**Finding the biaxial strain in the (001) plane that gives SiGe (zinc blende) a chosen strain normal to the plane**

Task: find the biaxial strain in the (001) plane that gives SiGe (zinc blende) a strain normal to the plane of 1.524 %, within 0.200 %. The answer comes from SevenNet-0 calculations done in SevenNet. Runs can only be done at -1.5, -0.75, +0.75 and +1.5 %.

The search starts at +1.5 %. The result is −1.508 %. The current result is too low, and a crystal that is stretched in a plane usually gets thinner across it. The search therefore continues with +0.75 %, which gives −0.763 %.

By a linear estimate from the last two runs, the target lies at about −1.55 %. The next run uses the nearest setting, −1.5 %, and gives 1.553 %. This is within the tolerance, and the search ends after three runs.